## A target surface energy among films with (11-20) faces

The question: which of 15 films with (11-20) faces has a surface energy of 0.512 J/m², within 0.070 J/m²? The surface energy is calculated with PBE in GPAW 26.7.0, for one candidate at a time. The table shows the mean nearest-neighbour distance for every candidate, taken from earlier calculations.

| candidate | crystal structure | film | mean nearest-neighbour distance (Å) |
|---|---|---|---|
| CoCu(11-20) | WC type | 3.7 Å | 2.3568 |
| Al2CS(11-20) | R3m | 13.8 Å | 2.0256 |
| CoSi2(11-20) | CdI2 type | 5.6 Å | 2.2503 |
| Rb2PdC2(11-20) | P-3m1 | 5.5 Å | 2.0887 |
| GeSiC2(11-20) | R3m | 4.8 Å | 1.6766 |
| TaNbC2(11-20) | P-6m2 | 6.1 Å | 2.1117 |
| Ca2N(11-20) | R-3m | 7.2 Å | 2.2420 |
| NbSiC2(11-20) | R3m | 9.6 Å | 1.9188 |
| LaTiTaO6(11-20) | P312 | 10.5 Å | 1.9670 |
| Hg2TeSe(11-20) | P3m1 | 9.1 Å | 2.6988 |
| Ti2GaAs3(11-20) | P-6m2 | 3.6 Å | 2.5519 |
| Cd2AsCl(11-20) | P3m1 | 4.5 Å | 2.5555 |
| AlInSbAs(11-20) | R3m | 6.5 Å | 2.5973 |
| VMnBi2(11-20) | P-3m1 | 4.2 Å | 2.8087 |
| InN(11-20) | wurtzite | 5.4 Å | 2.1102 |

Among films with (11-20) faces, a larger mean nearest-neighbour distance mostly goes with a lower surface energy. We use this to choose the next candidate.

First up is GeSiC2(11-20), with a result of 1.702 J/m². That is too high. So we pick a crystal with a larger mean nearest-neighbour distance: Ca2N(11-20), whose mean nearest-neighbour distance is 2.2420 Å. It gives 0.768 J/m². The last two results, joined by a straight line, point to a mean nearest-neighbour distance of roughly 2.3970 Å. Next: CoCu(11-20) (2.3568 Å), result 1.924 J/m². So CoCu(11-20) moved us away from the target. The rule of thumb fails here, and the mean nearest-neighbour distance is not the whole story. The search goes on. A larger mean nearest-neighbour distance should bring the value down. So we try VMnBi2(11-20), at 2.8087 Å. The result is 0.489 J/m². The search ends here. This crystal is the one.